We look among 14 crystals of space group Cm for a maximum zone-centre phonon frequency without LO shift of 641.6 cm⁻¹ within 20.0 cm⁻¹, calculating one candidate after another with PET-MAD-S 1.6 in UPET.

Known volumes per atom of the candidates, from earlier calculations:

| candidate | volume per atom (Å³) |
|---|---|
| Zr3HfTiN5 | 11.581 |
| Ta5NbC3 | 13.870 |
| W3Mo5N8 | 10.107 |
| TaNb5Sb6 | 21.380 |
| VW2CN2 | 9.787 |
| Cd5Hg3Te8 | 35.318 |
| Mg2Cd3Te4S | 32.166 |
| Ta2V3CN4 | 9.642 |
| Al2AsP | 21.689 |
| Ge3TeSeS | 24.556 |
| TaNbBiAs | 20.033 |
| WMo2N3 | 9.986 |
| Si3Ge3C | 17.991 |
| AlIn4BAs5P | 24.133 |

In earlier results for crystals of space group Cm, volumes per atom and maximum zone-centre phonon frequencies without LO shift mostly move in opposite directions, a larger volume per atom going with a lower maximum zone-centre phonon frequency without LO shift. This guides the choice.

1. For TaNbBiAs, tried first, the maximum zone-centre phonon frequency without LO shift comes out at 266.1 cm⁻¹.
2. Too low. Next is Ta2V3CN4, whose volume per atom is smaller (9.642 Å³). Result: 669.9 cm⁻¹.
3. By a straight line through the last two results, the target lies at a volume per atom of about 10.370 Å³, so W3Mo5N8 (10.107 Å³) is next: 598.7 cm⁻¹.
4. The result is too low. VW2CN2, with the smaller volume per atom of 9.787 Å³, follows and gives 631.6 cm⁻¹.

So this crystal is the one sought.